B2AsN (P-4m2): volume per atom against biaxial strain in the (001) plane

For B2AsN (P-4m2), the volume per atom depends on the biaxial strain in the (001) plane. This search finds the biaxial strain in the (001) plane that gives a volume per atom of 9.70 Å³, within 0.01 Å³. The calculations are done with GFN1-xTB in tblite. Calculations are restricted to the settings 0, +0.5, +1 and +1.5 %.

A first calculation is made at 0 %. It returns 9.56 Å³. The value so far is too low. Since stretching a crystal usually gives it more volume, the next setting is taken from the side this points to. That setting is +1 %. It gives 9.69 Å³. The result is close enough to the target. The search finishes after two runs.